## Finding the strain along [010] under uniaxial stress that gives FeSe (Cmme) the density we want

Our task is to find the strain along [010] under uniaxial stress at which FeSe (Cmme) has a density of 6.130 g/cm³, within 0.010 g/cm³. We shall do this by running rev-vdW-DF2 calculations in VASP. Each calculation has to use one of the settings listed here: -1.5, 0, +1.5 and +3 %.

At 0 %, the first run comes out at 6.103 g/cm³. So far the value is too low. Since stretching a crystal usually lowers its density, the next setting to try is -1.5 %, which gives 6.154 g/cm³. Between the neighbouring settings -1.5 % and 0 %, the result passes the target of 6.130 g/cm³, yet neither lands within the tolerance. The search therefore ends without a match. The nearest result is 6.154 g/cm³, for -1.5 %, and interpolating in a straight line puts the target at about -0.8 %.